Matching the mean nearest-neighbour distance of TaC (rock salt) to a goal through the biaxial strain in the (111) plane

We want to find the biaxial strain in the (111) plane at which TaC (rock salt) has a mean nearest-neighbour distance of 2.208 Å, give or take 0.002 Å. To find it, we run r2SCAN calculations in the unnamed code. The available settings are limited to -3.6, -2.4, -1.2 and 0 %.

We start at 0 % and get 2.231 Å. Our current value is too high, and stretching a crystal usually moves its atoms apart. The search therefore moves to −1.2 %, which gives 2.219 Å. Drawing a straight line through the last two results, we expect the target near −2.3 %. We take the closest available setting, −2.4 %, and get 2.208 Å. The result is close enough to the target, so we are done after three runs.

All the runs from this section are collected in the following table, in the order in which they were done.

| strain (%) | mean nearest-neighbour distance (Å) |
|---|---|
| 0 | 2.231 |
| −1.2 | 2.219 |
| −2.4 | 2.208 |